Which of 10 crystals of the WC type reaches a density of 8.89 g/cm³, within 0.30 g/cm³? To answer this, I computed the density of one candidate at a time with PET-MAD-S 1.6 in UPET 0.3.1. I list below the mean atomic mass of each candidate, which is known in advance.

| candidate | mean atomic mass (u) |
|---|---|
| GaN | 41.9 |
| AlN | 20.5 |
| TiCu | 55.7 |
| HfN | 96.2 |
| AgAu | 152.4 |
| InP | 72.9 |
| ZrGa | 80.5 |
| CrN | 33.0 |
| InN | 64.4 |
| InAg | 111.3 |

I chose candidates using a trend seen in earlier results for crystals of the WC type: those with a higher mean atomic mass mostly also have a higher density. The search opened with InP, which yielded 5.60 g/cm³. This is too low, so I turned to a crystal with a higher mean atomic mass: InAg, whose mean atomic mass is 111.3 u. It gave 8.95 g/cm³. This crystal is therefore the one I was looking for.